Search over pressure for a target lattice parameter a in ReMoS4 (P-3m1)

For ReMoS4 (P-3m1), the pressure is adjusted until the lattice parameter a comes to 3.10 Å, within 0.01 Å. The lattice parameter a is calculated with PBE+D3(BJ) in GPAW. Runs are available only at 0, 2, 4 and 6 GPa.

The first run, at 0 GPa, gives 3.15 Å. So far the result is too high. Because pressure usually shortens the lattice parameters, the search moved to 4 GPa. That run gave 3.10 Å. No further runs are needed. The tolerance is met.